Choosing the pressure at which KScAg4O4 (I-4m2) attains a required mean nearest-neighbour distance

This section looks for the pressure at which the mean nearest-neighbour distance of KScAg4O4 (I-4m2) comes to 2.086 Å (to within 0.002 Å). The calculations use r2SCAN in VASP. Only the settings 0, 5, 10 and 20 GPa are available for calculation.

A first calculation at 20 GPa yields 2.063 Å. As things stand the result is too low. We know that pressure usually brings the atoms closer together, and this points towards 10 GPa. That setting gives 2.078 Å. Drawing a straight line through the last two results, we expect the target at about 4.7 GPa. The nearest setting we can use is 5 GPa. It gives 2.086 Å. The result falls within the tolerance, so no further runs are needed. In all, three runs were made.